For TaN (I4_1md), we look for the biaxial strain in the (110) plane that gives a volume per atom of 10.745 Å³ within 0.010 Å³, using PET-OMat-S calculations in UPET. Runs are possible only at -1.5, -1, -0.5 and 0 %, and the search therefore stays within this set.

The first run, at −0.5 %, gives 10.883 Å³. The current value is too high. Since stretching a crystal usually gives it more volume, the search moves to −1.5 %, which gives 10.741 Å³. The value falls within the tolerance. We stop the search.